Using VASP with PBE, I determine at which strain along [001] under uniaxial stress the transverse strain of Li4TiO4 (Cmcm) is −0.137 %, to within 0.030 %. My calculations are restricted to the settings -1, -0.5, +0.5 and +1 %, so I cannot evaluate any value in between.

My first calculation is at −1 %, with a result of 0.290 %. The last run left the value too high. Given that a crystal that is stretched in one direction usually shrinks across it, the next setting should be −0.5 %. With it I get 0.151 %. From a straight line through the last two results, I expect the target near +0.54 %. At +0.5 %, the nearest setting I can use, the result is −0.150 %. That meets the target of −0.137 % within the tolerance, and the search ends after three runs.